The task is to find, among 10 crystals that contain iodine, one whose effective hole mass is 1.769 mₑ within 0.050 mₑ. Calculations use PBE in Quantum ESPRESSO, one crystal at a time. Earlier calculations give the following band gap for the candidates.

```json
[
  {"candidate": "Na6IBrO2", "structure": "P4/mmm", "band gap (eV)": 1.906},
  {"candidate": "CsRbLi4I6", "structure": "C2/m", "band gap (eV)": 3.620},
  {"candidate": "KI", "structure": "CsCl type", "band gap (eV)": 3.283},
  {"candidate": "Li4PbSe2I2", "structure": "P4/mmm", "band gap (eV)": 0.871},
  {"candidate": "Cs2RbSn3I9", "structure": "P-3m1", "band gap (eV)": 0.460},
  {"candidate": "CsPbI2Cl", "structure": "Pmmm", "band gap (eV)": 2.401},
  {"candidate": "K4IF3", "structure": "Pm-3m", "band gap (eV)": 4.477},
  {"candidate": "CsGeI3", "structure": "P4/mbm", "band gap (eV)": 0.638},
  {"candidate": "CsPbIF2", "structure": "P4/mmm", "band gap (eV)": 2.188},
  {"candidate": "Cu3I2Br", "structure": "Cm", "band gap (eV)": 0.770}
]
```

Guide for crystals that contain iodine, from earlier results: a larger band gap mostly comes with a larger effective hole mass.

The search starts with CsRbLi4I6, which gives 0.765 mₑ. To bring the value up, K4IF3 follows, whose band gap of 4.477 eV is larger. Result: 1.778 mₑ. That matches the target of 1.769 mₑ, so this is the crystal sought. The search ends after two runs.